# Steering TiSi2O6 (C222) towards a target band gap through the biaxial strain in the (100) plane

The aim here is to find the biaxial strain in the (100) plane at which TiSi2O6 (C222) has a band gap of 4.195 eV, give or take 0.030 eV, using calculations with PBE in CP2K. The crystal structures had already been relaxed with LDA before these calculations were made. Any answer has to come from a short list, since runs are available at -2.4, -1.2, 0, +1.2 and +2.4 % and nowhere in between.

We begin at 0 %, which yields 4.282 eV.
So far the value is too high, and with a single run there is no telling which direction helps. At -2.4 %, the second run gives 4.412 eV.
The linear estimate from the two latest runs is about +1.6 %. Running at +1.2 %, the nearest possible setting, gives 4.141 eV.
No available setting hits the target. The neighbouring settings 0 % and +1.2 % bracket 4.195 eV, yet both miss it by more than the tolerance allows. The nearest result comes from +1.2 %, with 4.141 eV. Interpolating linearly between them puts the target at roughly +0.7 %.

For reference, all the runs are gathered in the table that follows, in the order they were made.

| strain (%) | band gap (eV) |
|---|---|
| 0 | 4.282 |
| -2.4 | 4.412 |
| 1.2 | 4.141 |